Which biaxial strain in the (0001) plane brings the density of SrCaO2 (R-3m) to 4.29 g/cm³ within 0.01 g/cm³? PBEsol runs in VASP decide it. The settings are limited to -2, -1, 0, +1 and +2 %.

Beginning at 0 %: 4.35 g/cm³. Stretching a crystal usually lowers its density. With the value too high, this points to +1 %, which gives 4.29 g/cm³. The target of 4.29 g/cm³ is met within tolerance, so the search stops here.